### MnNi3 (Cu3Au type): uniaxial stress against strain along [111] under uniaxial stress

For MnNi3 (Cu3Au type), the uniaxial stress depends on the strain along [111] under uniaxial stress. Using MACE-MPA-0 in MACE, we search for the strain along [111] under uniaxial stress that gives 6.289 GPa, within 0.600 GPa. Consider only -2, -1, +1 and +2 %, since runs at any other setting are not possible here.

The run at -2 % returns -6.396 GPa.

With the value too low, the next setting is chosen on the side indicated by the fact that more stretching needs more tensile stress. This is +1 %, and the result is 3.028 GPa.

Drawing a straight line through the last two results puts the target near +2.0 %. The closest setting available is +2 %. It gives 5.946 GPa.

The result is within the tolerance of the target value, so no further run is needed. The search took three runs.